The pressure is sought at which FeNi (P4/mmm) has a volume per atom of 10.457 Å³, within 0.020 Å³, using calculations with PBEsol in VASP. Calculations are available only at 0, 3, 6 and 9 GPa.

A first calculation at 0 GPa gives 10.753 Å³.

The value so far is too high. Since pressure lowers the volume per atom, the next setting is 6 GPa, which gives 10.467 Å³.

This lies within the tolerance, and the search ends after two runs.